The task: find which of 12 crystals of four elements reaches an effective hole mass of 0.593 mₑ, within 0.060 mₑ, calculating one candidate at a time with mBJ in VASP 6.6.1. All structures had first been relaxed, using PBEsol. Known values of band gap from earlier calculations:

| candidate | structure | band gap (eV) |
|---|---|---|
| AlGaB2As4 | P-42m | 1.25 |
| Cd2SeSO8 | Amm2 | 5.05 |
| ZnCd3Se2S2 | Pm | 2.15 |
| SrZrAl2O6 | P4/mmm | 2.54 |
| Hf2SiGeO8 | Cmm2 | 4.72 |
| Mg3ScGaO6 | R3m | 4.66 |
| Lu8Te3SO8 | P4/mmm | 1.51 |
| NaLiAs2Se4 | Cm | 0.71 |
| Cs2HgSnTe4 | I-42m | 1.08 |
| Mg3ZnSO3 | Amm2 | 3.02 |
| MgAg2GeS4 | Ama2 | 1.62 |
| Mg6Cd2Se3S5 | P3m1 | 2.65 |

Earlier results for crystals of four elements show that those with a larger band gap mostly have a larger effective hole mass. This guides the choice. The first candidate is SrZrAl2O6, with an effective hole mass of 0.942 mₑ. This is more than the target, which points toward a smaller band gap. MgAg2GeS4, with 1.62 eV, gives 0.643 mₑ. Being close enough to 0.593 mₑ, this crystal ends the search.